The target is a maximum zone-centre phonon frequency without LO shift of 348.21 cm⁻¹ for ZrS2 (single layer), within 0.40 cm⁻¹. The corresponding strain along a shortest lattice vector under uniaxial stress is located by a sequence of WC calculations in SIESTA. Runs can be performed at -1.5, -0.75, 0, +0.75 and +1.5 % and at no other settings.

The initial run is made at 0 % and yields 344.44 cm⁻¹. As the result is too low and its dependence on the setting is not yet known, a second run follows at -0.75 %, which yields 347.28 cm⁻¹. The last step went in the right direction but not far enough. The next run, at -1.5 %, further along, gives 349.40 cm⁻¹. The available settings do not include one that reaches 348.21 cm⁻¹ within the tolerance. The results for the neighbouring settings -1.5 % and -0.75 % lie on either side of it, with -0.75 % the closer at 347.28 cm⁻¹. Linear interpolation between these results gives about -1.08 %.